Selecting one of the crystals of space group F-43m that contain chlorine by volume per atom

Using GPAW with PBEsol, the volume per atom is calculated for candidates from 9 crystals of space group F-43m that contain chlorine, one at a time, until one reaches 34.7 Å³ within 0.3 Å³.

The search is guided by the mean atomic mass, which is already known for all candidates:

```
candidate    mean atomic mass (u)
CsRbLiInCl6                 55.28
CsKInAgCl6                  60.74
CsRbInCuCl6                 60.94
CsRbTlSbCl6                 75.72
CsRbSnCl6                   61.09
CsRbInAgCl6                 65.38
CsRbInAuCl6                 74.29
CsRbAgBiCl6                 74.79
Cs2KGaCl6                   58.73
```

Among crystals of space group F-43m that contain chlorine, a higher mean atomic mass has mostly gone with a larger volume per atom in earlier results. This trend is used to choose which candidate to try.

Starting with CsRbLiInCl6 gives a volume per atom of 26.2 Å³.

This is too low, so a crystal with a higher mean atomic mass comes next: CsRbTlSbCl6, whose mean atomic mass is 75.72 u. It gives 34.5 Å³.

The result is within tolerance of the target, which identifies this as the crystal sought.